The task was to find the biaxial strain in the (110) plane at which the mean nearest-neighbour distance of Si5Ge3 (P-43m) reached 2.33 Å, within 0.01 Å. This was answered with calculations using Tersoff in LAMMPS 22 Jul 2025. Runs could be carried out only at -3, -2, -1 and 0 %.

We started at 0 %, which gave 2.38 Å.

The value at that point was too high. Since stretching a crystal usually moves its atoms apart, the next run used -1 %, which gave 2.36 Å.

Since the last step had not gone far enough, the next run was at -2 %. The result was 2.35 Å.

Going further in the same direction, we ran the calculation at -3 % and obtained 2.33 Å.

This was within the tolerance, and the search ended there.